Which of 10 crystals of two elements has an effective hole mass of 2.677 mₑ, within 0.090 mₑ? We calculate the effective hole mass for one candidate at a time, with GLLB-SC in GPAW 26.7.0. The crystal structures were relaxed beforehand with PBEsol.

The band gap of each candidate is known from earlier calculations:

\begin{tabular}{lr}
\hline
candidate & band gap (eV) \\
\hline
BaO (rock salt) & 4.430 \\
BaTe (rock salt) & 3.131 \\
CdTe (zinc blende) & 1.457 \\
Li3Sb (P6\_3/mmc) & 1.306 \\
Si3Ge (Cm) & 0.956 \\
CsF (rock salt) & 10.552 \\
MgS (P6\_3mc) & 6.349 \\
ZnF2 (P6\_222) & 8.287 \\
NaN3 (C2/m) & 6.377 \\
BeTe (wurtzite) & 3.346 \\
\hline
\end{tabular}

For crystals of two elements, earlier results link a larger band gap mostly to a larger effective hole mass. The next candidate is chosen accordingly.

The first candidate is MgS, with an effective hole mass of 0.926 mₑ. The result is below the target, so the next candidate has a larger band gap. CsF, at 10.552 eV, gives 2.653 mₑ. This crystal is therefore the one looked for. Search complete after two runs.